Which of these 13 crystals of space group P3m1 has a minimum optical phonon frequency of 24 cm⁻¹, within 3 cm⁻¹? The minimum optical phonon frequency is calculated for one candidate at a time with PET-OMat-S in UPET.

For reference, the table below gives the bulk modulus of the candidates, taken from earlier calculations.

```
candidate    bulk modulus (GPa)
Si5Pb                        66
Zn2HgTe2Se                   41
VMoP2                       185
CdHgS2                       51
MoSi3C4                     205
V2CoNi2Si4                  156
CuAgPt                      151
In6PN5                      102
Ga3In3Sb2P4                  52
AlGa2AsN2                   106
RuWN2                       238
Be3HgSeS3                    72
Y2MgAu2Sn                    64
```

We can use a trend seen before in crystals of space group P3m1: a higher bulk modulus mostly comes with a higher minimum optical phonon frequency. It points to the next candidate. Candidate one is Be3HgSeS3, which gives 33 cm⁻¹. Since the result is too high, we turn to Ga3In3Sb2P4, which has a lower bulk modulus (52 GPa). It gives 26 cm⁻¹. This is the one. No further candidates are needed.